A search over share of Li replaced by Cs for a chosen maximum zone-centre vibration frequency of LiF (rock salt)

To find the share of Li replaced by Cs at which LiF (rock salt) had a maximum zone-centre vibration frequency of 236 cm⁻¹, within 20 cm⁻¹, a series of PBEsol calculations was run in VASP. Runs could be performed only at 0, 25, 50, 75 and 100 %.

Starting at 100 %, the first result was 133 cm⁻¹. At the outermost setting the value was too low. This left the settings on one side only, and of these 75 % was taken next. It gave 201 cm⁻¹. Since the last step had not gone far enough, the search continued in the same direction to 50 %, which gave 281 cm⁻¹. No setting met the tolerance. The neighbouring settings 50 % and 75 % bracketed the target of 236 cm⁻¹, and the nearer result came from 75 %, at 201 cm⁻¹. Linear interpolation between them placed the target at about 64 %.